## Screening of crystals of space group C2 by effective hole mass

The question is which of 11 crystals of space group C2 has an effective hole mass of 2.5 mₑ, within 0.1 mₑ. Candidates were calculated one after another with LAK using VASP. The crystal structures had previously been relaxed with PBEsol.

The following table gives the band gap of the candidates, taken from earlier calculations.

| candidate | band gap (eV) |
|---|---|
| K2SnPbO3 | 1.53 |
| Sn2Se3S | 1.95 |
| Hf2Se3S | 2.11 |
| Al6SbAs2P3 | 1.66 |
| Al2CdTe2Se2 | 2.35 |
| Si3GeO8 | 5.40 |
| Zr2Se3S | 1.81 |
| Si2Se3S | 2.97 |
| Si2CO6 | 7.07 |
| Li6HS2Br | 3.90 |
| Tl2CuAgSn4P8 | 0.38 |

Among crystals of space group C2, a larger band gap has been found in earlier results to go mostly with a larger effective hole mass, and the choice of candidates was guided accordingly.

A value of 1.0 mₑ was obtained for the first candidate, Si2Se3S. This result is too low, so a candidate with a larger band gap was taken next: Si3GeO8, with a band gap of 5.40 eV. It gave 2.4 mₑ. The search was accordingly concluded, this crystal being the one that was looked for.